### Adjusting biaxial strain in the (010) plane to reach a target density in VW2MoSi8 (P2/m)

For VW2MoSi8 (P2/m), the biaxial strain in the (010) plane is varied until the density comes to 7.47 g/cm³ within 0.03 g/cm³, with each run calculated by r2SCAN in VASP. Runs are possible only at the following settings: -2, -1, 0, +1 and +2 %.

At 0 %, the first result is 7.74 g/cm³. At present the value is too high. Physics tells us that stretching a crystal usually lowers its density, so +2 % comes next. Its result is 7.48 g/cm³. This lies within the tolerance, so the search ends here.